We look for the crystal among 13 crystals of three elements whose formation energy is -1.321 eV/atom, within 0.100 eV/atom, and calculate the formation energy of one candidate at a time with PBEsol in Quantum ESPRESSO. The known mean atomic mass of the candidates is collected in the following table.

```
candidate          mean atomic mass (u)
Al7InN8 (Cm)                         26
Ag3Pd3Sb2 (I-4m2)                   111
RuWN (P4/nmm)                       100
GePb2C (P-4m2)                      125
ZnNiPt2 (P4/mmm)                    129
MnHgTe2 (P-4m2)                     128
Sr2TeSe (R-3m)                       95
In2CuSn2 (C2/c)                     106
GaTlAs2 (P4/mmm)                    106
TiFe2O4 (spinel)                     32
La5PN4 (C2/m)                        78
VCoAs2 (Pmn2_1)                      65
GePb2C2 (R3m)                       102
```

Earlier results indicate that, within crystals of three elements, the formation energy is mostly higher where the mean atomic mass is higher. This trend guides the selection.

The search starts with GePb2C2, whose formation energy comes out at 0.865 eV/atom. That is too high, so the next candidate has a lower mean atomic mass: Al7InN8, at 26 u. It gives -1.285 eV/atom. This crystal fits the target of -1.321 eV/atom, and the search concludes after two runs in total.